I looked for a mean nearest-neighbour distance of 2.07 Å, within 0.01 Å, among 11 crystals that contain oxygen. Each candidate was calculated in turn, using PBE in Quantum ESPRESSO 7.5. The table lists the mean atomic mass of each candidate. These values were known beforehand.

```
candidate  structure  mean atomic mass (u)
Sc2ZrSiO7     Cmc2_1                    29
Li2TaNbO6       Amm2                    38
AlCo2O4       spinel                    30
Co7AgO8         R-3m                    41
LiTi4TlO8      F-43m                    38
La2MgTiO6     P2_1/c                    45
ScBiO3          P3m1                    60
ZrHfPb2O6     P4/mmm                    78
TaO2          rutile                    71
MnWO4           Cmmm                    50
CaZr2PbO6     P4/mmm                    53
```

Earlier results for crystals that contain oxygen show that those with a higher mean atomic mass mostly have a larger mean nearest-neighbour distance. I used that to pick the next candidate.

The first run was for Co7AgO8. It gave a mean nearest-neighbour distance of 2.02 Å. The result was below the target. So I went to a higher mean atomic mass and chose La2MgTiO6 (45 u). That gave 2.07 Å. That matches 2.07 Å within the tolerance. This is the one. It took two runs.